# Finding the biaxial strain in the (010) plane at which Ni2Pd (C2/c) reaches a set density

Problem: at which biaxial strain in the (010) plane does the density of Ni2Pd (C2/c) reach 10.31 g/cm³, within 0.02 g/cm³? Calculations with PBEsol in VASP answer this. Only the following settings are available: -1.6, -0.8, 0, +0.8 and +1.6 %.

Run one is made at 0 % and gives 10.41 g/cm³. The value so far is too high. Since stretching a crystal usually lowers its density, the next setting is +1.6 %, which gives 10.21 g/cm³. Drawing a straight line through the last two results puts the target at about +0.80 %, so +0.8 % is run next and gives 10.31 g/cm³. Here the result meets the target of 10.31 g/cm³ within the tolerance, and the search is finished.